## Search among crystals of space group R-3m that contain tellurium for a crystal with a given band gap

Calculations with rSCAN in VASP were run on one candidate at a time to find which of 10 crystals of space group R-3m that contain tellurium had a band gap of 1.968 eV, within 0.050 eV. The following values of mean nearest-neighbour distance, one per candidate, came from earlier calculations.

```json
[
  {"candidate": "RbBiTe2", "mean nearest-neighbour distance (Å)": 3.3036},
  {"candidate": "AgSbTe2", "mean nearest-neighbour distance (Å)": 3.0295},
  {"candidate": "Sc2GeTe2Se2", "mean nearest-neighbour distance (Å)": 2.6728},
  {"candidate": "GeBi2Te2Se2", "mean nearest-neighbour distance (Å)": 2.9063},
  {"candidate": "NaSbTe2", "mean nearest-neighbour distance (Å)": 3.1322},
  {"candidate": "LiSbTe2", "mean nearest-neighbour distance (Å)": 3.0541},
  {"candidate": "TlSbTe2", "mean nearest-neighbour distance (Å)": 3.1819},
  {"candidate": "HgPbTe2", "mean nearest-neighbour distance (Å)": 3.1311},
  {"candidate": "GeSb2Te2Se2", "mean nearest-neighbour distance (Å)": 2.8941},
  {"candidate": "KLaTe2", "mean nearest-neighbour distance (Å)": 3.3304}
]
```

For crystals of space group R-3m that contain tellurium, earlier results indicated that band gap mostly rose with mean nearest-neighbour distance, with a larger mean nearest-neighbour distance giving a larger band gap. Candidates were chosen accordingly. NaSbTe2 was calculated first and gave 0.945 eV. The result was below the target, so the next candidate had a larger mean nearest-neighbour distance. This was KLaTe2 (3.3304 Å), which gave 1.966 eV. This crystal was accepted as the one sought, which ended the search.